The question considered here is the biaxial strain in the (001) plane at which PbCO3 (Pnma) attains a volume per atom of 14.57 Å³, with a tolerance of 0.02 Å³. Calculations with PBE, carried out in CP2K, are used to answer it. Calculations are available only at -1, 0, +1 and +2 %.

At 0 %, the starting point, the calculation gives 14.29 Å³.

Because stretching a crystal usually gives it more volume, a value that is too low points to +1 % as the next setting. This run gives 14.42 Å³.

A straight line through the two most recent results suggests the target near +2.2 %. The closest available setting is at +2 %, and there the value is 14.56 Å³.

This lies within the tolerance, and no further runs are required.